The task in this entry is to find, among 12 lead-doped crystals, one whose change in volume per atom is 1.019 % within 0.200 %. Each candidate is calculated separately with PBEsol in VASP 6.6.1.

For each candidate, the table gives its distance to the site's neighbours from earlier calculations.

```
candidate   crystal structure                                                             defect  mean distance to neighbours (Å)
GaB4P2N3                  R3m                                         Pb-doped, cell of 40 atoms                             2.14
Al4SbP3                    Cm                                         Pb-doped, cell of 32 atoms                             2.72
SnTe                   I4/mmm  Pb-doped, +1% biaxial strain in the (001) plane, cell of 32 atoms                             3.20
Hf2Ti6CN7              I4/mmm                                         Pb-doped, cell of 32 atoms                             2.35
InSb                 wurtzite                                         Pb-doped, cell of 36 atoms                             2.95
YAl5N6                   P3m1                                         Pb-doped, cell of 36 atoms                             2.31
AlInSbAs                   Pm                                         Pb-doped, cell of 32 atoms                             2.86
Sc3InN4                I4/mmm                                         Pb-doped, cell of 32 atoms                             2.35
AlGaIn2Sb4               Pmm2                                         Pb-doped, cell of 32 atoms                             2.93
Al3CoNiRu                P3m1                                         Pb-doped, cell of 36 atoms                             2.76
LiTaO3                    R3c                                         Pb-doped, cell of 40 atoms                             2.51
Ti3Sb                   Pm-3n                                         Pb-doped, cell of 32 atoms                             2.93
```

The choice is guided by a trend seen earlier for lead-doped crystals. Where the distance to the site's neighbours is larger, the change in volume per atom is mostly smaller.

Pb-doped LiTaO3 comes first and gives 5.852 %. The value exceeds the target. Next comes Pb-doped SnTe, with a larger distance to the site's neighbours of 3.20 Å, and it gives 0.271 %. Since the result lies below the target, I choose a candidate with a smaller distance to the site's neighbours. It is Pb-doped InSb (2.95 Å), and the result is 0.951 %. This is the crystal I was looking for.